### Tuning MoSi2 (I4/mmm) to a chosen density of states near the Fermi level by varying the thickness of a film with (001) faces

For MoSi2 (I4/mmm), we look for the thickness of a film with (001) faces at which the density of states near the Fermi level comes to 0.317 states/eV per atom within 0.030 states/eV per atom. All runs use PBE and are done in FLEUR MaX-R8.1. We took structures that had already been relaxed with PBEsol. Runs can be done at 3.9, 7.8, 11.7 and 15.6 Å, but not at any setting in between or beyond.

The first run, at 7.8 Å, gives 0.496 states/eV per atom. We are above the target, and with only one run we cannot say which way to go. Trying 11.7 Å gives 0.334 states/eV per atom. That meets the target of 0.317 states/eV per atom. The search is complete after two runs.